The aim here is to find the biaxial strain in the (100) plane at which the minimum direct gap of Mg5Zn2O7 (C2/m) reaches 2.842 eV, to within 0.010 eV. This was done with calculations using PBE in VASP 6.6.1. The calculations were limited to the settings -1.5, 0, +1.5 and +3 %. Any answer therefore refers to one of these values rather than to a point in between.

Starting at 0 % gives a value of 2.760 eV.

The result is too low, and a second point is needed to know which way to go. At +3 % the value is 2.578 eV.

A linear estimate based on the last two runs gives about −1.4 %. The nearest available setting is −1.5 %, and there the result is 2.843 eV.

This is close enough to 2.842 eV to meet the tolerance, and so the search ended.